## Finding the strain along [110] under uniaxial stress that gives ZnCu2SiTe4 (I-42m) the wanted transverse strain

Here we search for the strain along [110] under uniaxial stress at which the transverse strain of ZnCu2SiTe4 (I-42m) equals -0.84 % to within 0.09 %, using PET-MAD-S 1.6 in UPET. Calculations are only available at the following settings: -3, -1.5, +1.5 and +3 %.

The starting point is +1.5 %, with a result of -0.41 %. With the value too high at this point, the physics helps: a crystal that is stretched in one direction usually shrinks across it. Following that, the next setting is +3 %, which gave -0.87 %. This meets the target of -0.84 % within the tolerance, so no further runs are needed. To hit -0.84 % exactly, interpolation between the runs points to about +2.90 %.